# Tuning the lattice parameter a of PbI2 (CdI2 type) by share of Pb replaced by Sn

The question is at which share of Pb replaced by Sn the lattice parameter a of PbI2 (CdI2 type) reaches 4.47 Å, within 0.01 Å. Calculations with PBE+D3(BJ) in VASP answer it. Each run must use one of the settings 0, 25, 50, 75 and 100 %.

The search starts at 50 %. The value there is 4.51 Å.

The result is too high. A second point is needed to find the direction. At 25 % the value is 4.54 Å.

A linear estimate from the last two runs puts the target near 83 %. The run is made at 75 %, the closest setting. The result is 4.49 Å.

A straight line through the two latest points reaches the target at roughly 95 %. The setting 100 % comes closest. The run there gives 4.47 Å.

This is close enough to the target. No further runs are needed.